Finding the biaxial strain in the (110) plane at which MgZn2O3 (I-4m2) reaches a target volume per atom

At which biaxial strain in the (110) plane does the volume per atom of MgZn2O3 (I-4m2) come to 11.945 Å³, within 0.008 Å³? This was determined from PBEsol calculations in VASP. Only the settings -1, 0, +1 and +2 % are accessible in the present set of runs.

At 0 %, the initial calculation yields 11.846 Å³. At this stage the result was too low. It is known that stretching a crystal usually gives it more volume, so +2 % was chosen next, giving 11.941 Å³. Since this result is within the tolerance, no further runs were needed. In total, the search took two runs.